Search over strain along [010] under uniaxial stress for a target band gap in AlInS3 (Cm)

For AlInS3 (Cm), we vary the strain along [010] under uniaxial stress until the band gap matches 1.65 eV within 0.02 eV. All runs use G0W0@PBE in VASP. A preceding relaxation with PBE+D3(BJ) provides the crystal structures used here. The available settings are limited to -3, -2, -1 and 0 %.

A first run at −2 % gives a value of 1.77 eV. This is too high, and a single run does not show which way to go, so we add a run at −1 %. It gives 1.88 eV. The last two runs define a straight line that meets the target at about −3.1 %. We therefore calculate at −3 %, the nearest option, which gives 1.65 eV. This value is within the tolerance, which ends the search.

We summarize all of these runs in the table below, listed in the order in which they ran.

| strain (%) | band gap (eV) |
|---|---|
| −2 | 1.77 |
| −1 | 1.88 |
| −3 | 1.65 |